Calculations in UPET with PET-OMAD-S+D3(BJ) are used here. They should find the biaxial strain in the (100) plane at which NaNbO3 (P4/mbm) reaches a mean nearest-neighbour distance of 2.0724 Å, within 0.0010 Å. Each run must use one of the listed settings. These are -1, -0.5, 0, +0.5 and +1 %.

We start at 0 %. The result is 2.0687 Å. We know that stretching a crystal usually moves its atoms apart. The current value is too low. This points to +0.5 % as the next setting. The result is 2.0731 Å. This is close enough to 2.0724 Å. The answer is +0.5 %, with 2.0731 Å, after two runs.